At which biaxial strain in the (001) plane does the density of Si3Ge3N8 (Pm) come to 4.391 g/cm³, within 0.006 g/cm³? This was determined from PBEsol calculations in the unnamed code. Runs can only be performed at the following settings: -2.25, -1.5, -0.75 and 0 %.

Starting at 0 %, the result is 4.313 g/cm³.

The value so far is too low. Since stretching a crystal usually lowers its density, the next run uses -0.75 %, which gives 4.353 g/cm³.

From a straight line through the two most recent results, the target should be met near -1.46 %. The run was made at -1.5 %, the nearest possible setting, giving 4.395 g/cm³.

The target of 4.391 g/cm³ is thus met within tolerance, and the search stops here.